This search covers 10 crystals of space group C2/c that contain nitrogen, and the aim is a minimum direct gap of 2.759 eV within 0.070 eV. Candidates are calculated one by one with PBEsol in VASP. The table below lists the mean atomic mass, already known, for each candidate.

```
candidate  mean atomic mass (u)
Mg3Al2N4                  20.32
Hf2N2O                    80.20
YGa2N3                    45.06
YIn2N3                    60.09
SrC2N2O2                  24.52
Ca2VN3                    28.85
AlIn2N3                   49.77
YAl2N3                    30.82
SrTe2C2N2                 56.41
CsReN2F2                  64.19
```

The choice draws on earlier results for crystals of space group C2/c that contain nitrogen: those with a higher mean atomic mass mostly show a smaller minimum direct gap.

For CsReN2F2, the first candidate, the minimum direct gap comes out as 1.060 eV.

The value lies below the target, so the search turns to a lower mean atomic mass and takes YGa2N3, at 45.06 u. This gives 1.700 eV.

Since the result is below the target, the next candidate has a lower mean atomic mass. The choice is Ca2VN3 (28.85 u), which gives 1.806 eV.

With the result too low, Mg3Al2N4 is chosen for its lower mean atomic mass of 20.32 u. It yields 2.779 eV.

That value lies close enough to 2.759 eV, and this crystal ends the search after four runs.